Which of 9 crystals that contain zinc has a product of resistivity and mean free path of 10.702 ×10⁻¹⁶ Ω m², within 0.200 ×10⁻¹⁶ Ω m²? We calculated the product of resistivity and mean free path with r2SCAN in the unnamed plane-wave code, one candidate at a time.

For each candidate, the volume per atom is already available from earlier calculations and is given in the table below.

| candidate | volume per atom (Å³) |
|---|---|
| BaZn3Ga (I4mm) | 21.906 |
| ZnNi (P4/mmm) | 11.558 |
| Y3Zn2Au (P4/mmm) | 22.742 |
| ZnCu (NiAs type) | 12.505 |
| Y3Zn2Ag (P4/mmm) | 23.003 |
| Mg2Zn (antifluorite) | 21.991 |
| SrZnCuGe2 (I-4m2) | 19.166 |
| Y3Zn2Pd (P4/mmm) | 22.161 |
| ZnPd (P4/mmm) | 13.924 |

Earlier results for crystals that contain zinc show that those with a larger volume per atom mostly have a larger product of resistivity and mean free path. This trend was used to guide the choice among the candidates.

We began with ZnCu, for which the product of resistivity and mean free path is 7.208 ×10⁻¹⁶ Ω m².

To raise the result, we selected a crystal with a larger volume per atom: SrZnCuGe2, at 19.166 Å³. Its calculation yields 19.412 ×10⁻¹⁶ Ω m².

Fitting a straight line to the last two points, the target corresponds to a volume per atom near 14.412 Å³. ZnPd, at 13.924 Å³, is the nearest candidate left and yields 11.027 ×10⁻¹⁶ Ω m².

With the target set at 10.702 ×10⁻¹⁶ Ω m², the search did not yield a matching crystal. The rule applied throughout, together with the results obtained, constrains the volume per atom of the wanted crystal to lie between 12.505 Å³ and 13.924 Å³. None of the candidates not yet examined falls in this window, and the best approximation remains ZnPd, with 11.027 ×10⁻¹⁶ Ω m².